## Screening of crystals that contain selenium by band gap

This section looks for a band gap of 2.6 eV, to within 0.1 eV, among 14 crystals that contain selenium. The band gap of each candidate is computed separately with G0W0@PBEsol in VASP 6.6.1. The structures used here had been relaxed with PBE in a previous step.

The known mean atomic mass of the candidates is as follows.

| candidate | mean atomic mass (u) |
|---|---|
| MgZn2SeS2 (P3m1) | 49.69 |
| K2Se (antifluorite) | 52.39 |
| Na3SbSe4 (I-43m) | 63.33 |
| Na3SbSe3S (R3m) | 57.46 |
| Na3NbSe4 (I-43m) | 59.72 |
| Na3TaSe4 (I-43m) | 70.73 |
| Y2MgSe4 (P-6m2) | 74.00 |
| Li8SeS3 (Pm-3m) | 19.22 |
| Be4SeS3 (P-43m) | 26.40 |
| BeSe (zinc blende) | 43.99 |
| Cd2SeS (P-4m2) | 83.96 |
| Zn3SeS2 (P3m1) | 56.54 |
| Na3SbSeS3 (R3m) | 45.74 |
| Na2Li2SeS3 (P3m1) | 29.38 |

Earlier results for crystals that contain selenium show that those with a higher mean atomic mass mostly have a smaller band gap. This trend guides the choice of candidates.

The search begins with Na3SbSe3S. Its band gap is 2.3 eV. Being below the target, this calls for a lower mean atomic mass. MgZn2SeS2, at 49.69 u, gives 2.6 eV. This crystal satisfies the tolerance and is the one looked for, and the search concludes after two runs.